## Finding the biaxial strain in the (0001) plane at which La2SO2 (P-3m1) reaches a target density

The question: at which biaxial strain in the (0001) plane does the density of La2SO2 (P-3m1) reach 5.824 g/cm³, within 0.010 g/cm³? We answer it with PBEsol calculations in VASP. Runs are possible only at 0, +1.5, +3 and +4.5 %.

The search begins at +4.5 %, where the value is 5.641 g/cm³.

The current result is too low. We know that stretching a crystal usually lowers its density. So we move to +3 %. The result there is 5.727 g/cm³.

From the last two runs, a linear estimate gives about +1.3 %. The closest setting we can use is +1.5 %. This gives 5.819 g/cm³.

Close enough. The search stops after three runs.